The task is to pick from 9 crystals of space group I-4 the one whose minimum direct gap comes within 0.1 eV of 3.9 eV. Calculations with r2SCAN in VASP are run for one candidate at a time.

The mean nearest-neighbour distance of every candidate is already known from earlier calculations, and the values are collected in the following table.

| candidate | mean nearest-neighbour distance (Å) |
|---|---|
| YAlGa2N4 | 1.9697 |
| ZnSnPbSe4 | 2.5664 |
| HfZnCu2S4 | 2.3248 |
| SiSnPb2P4 | 2.4531 |
| CuAgHgSiSe4 | 2.4075 |
| ZrHfTiSiO8 | 1.8165 |
| Zn4HgTe5 | 2.6661 |
| ScHf2TaO8 | 1.9970 |
| AlPS4 | 2.0855 |

For crystals of space group I-4, earlier results indicate that mean nearest-neighbour distance and minimum direct gap mostly run against each other. A larger mean nearest-neighbour distance tends to mean a smaller value of minimum direct gap, and we let this steer the search.

First we calculate CuAgHgSiSe4 and obtain a minimum direct gap of 0.2 eV. That falls short, so we pick a candidate with a smaller mean nearest-neighbour distance, namely ZrHfTiSiO8 (1.8165 Å), which yields 3.9 eV. The result meets the condition, so this is the crystal sought, found after two runs.